Target: a volume per atom of 10.72 Å³ for ZrVC2 (R-3m), within 0.01 Å³. Setting varied: strain along [11-20] under uniaxial stress. Each run is calculated with PBE in VASP. The set of permitted settings is limited to -3.6, -2.4, -1.2 and 0 %.

The first run, at 0 %, gives 10.94 Å³. The result is too high, and because stretching a crystal usually gives it more volume, the search moves to -2.4 %. This run gives 10.80 Å³.

The linear estimate from the last two runs is about -3.8 %. The run at -3.6 %, the closest available setting, gives 10.72 Å³. That lies within the tolerance, which ends the search.